The goal is a maximum atomic spin moment of 1.61 μB for MnAl (P4/mmm), within 0.01 μB. We look for the biaxial strain in the (001) plane that gives it. The runs use WC in FLEUR MaX-R8.1. All structures had already been relaxed with PBEsol. The values here were calculated on those structures. The catch is that runs exist for -1.2, 0, +1.2 and +2.4 % and for nothing in between.

The first run is at -1.2 %. It gives 1.57 μB. At the extreme setting used first, the computed value is too low. The remaining settings lie on a single side, and 0 % is taken next. It gives 1.61 μB. That is close enough to the target. The search took two runs.